Candidate search by electron affinity across films that contain aluminium

Question: which of 11 films that contain aluminium has an electron affinity of 3.56 eV, within 0.05 eV? The electron affinity is calculated for one candidate at a time with PBE in Quantum ESPRESSO.

Below are the candidates with their band gap, obtained in earlier calculations.

| candidate | crystal structure | film | band gap (eV) |
|---|---|---|---|
| AlGaAsN(11-20) | R3m | 7.2 Å | 0.42 |
| Al2PN(11-20) | P3m1 | 8.7 Å | 1.12 |
| AlInCu2Se4(11-20) | P-3m1 | 5.9 Å | 0.99 |
| MgAl2N2(11-20) | R-3m | 6.1 Å | 0.88 |
| Al4GaP5(100) | I-4m2 | 5.8 Å | 0.46 |
| InAlN2(010) | Pmc2_1 | 17.4 Å | 0.89 |
| AlH3(010) | Pnnm | 11.1 Å | 2.84 |
| Al2SbP(11-20) | R3m | 16.6 Å | 0.52 |
| Al2Ga2InSb5(11-20) | R3m | 4.5 Å | 1.16 |
| Al5SbAs3P(11-20) | R3m | 4.1 Å | 1.88 |
| GaAlN2(100) | Pca2_1 | 11.0 Å | 2.08 |

Within films that contain aluminium, the band gap and the electron affinity have tended to move in opposite directions: those with a larger band gap mostly have a smaller electron affinity. This informs the choice.

A first calculation for Al2Ga2InSb5(11-20) returns 3.79 eV. Next, Al5SbAs3P(11-20), picked for its larger band gap of 1.88 eV because the last value was too high. It returns 3.69 eV. Drawing a straight line through the last two points places the target near a band gap of 2.82 eV. AlH3(010) (2.84 eV) is nearest among those left and gives 3.39 eV. A straight line through the last two results puts the target at a band gap of about 2.30 eV. Of the remaining candidates, GaAlN2(100) comes nearest (2.08 eV), and it gives 3.57 eV. Result within tolerance: GaAlN2(100), with 3.57 eV. Runs made: four runs.